Finding the share of O replaced by F that gives HfTi3O8 (Amm2) a chosen lattice parameter c

At which share of O replaced by F does the lattice parameter c of HfTi3O8 (Amm2) reach 11.250 Å, within 0.030 Å? Calculations with PBEsol in the unnamed code answer this. Runs can only be done at 0, 3.12, 6.25 and 12.5 %.

The search starts at 6.25 %. The result is 11.036 Å.

This is below the target, and one run cannot tell which way to move. A second run at 3.12 % gives 11.239 Å.

This is within the tolerance. The search is complete.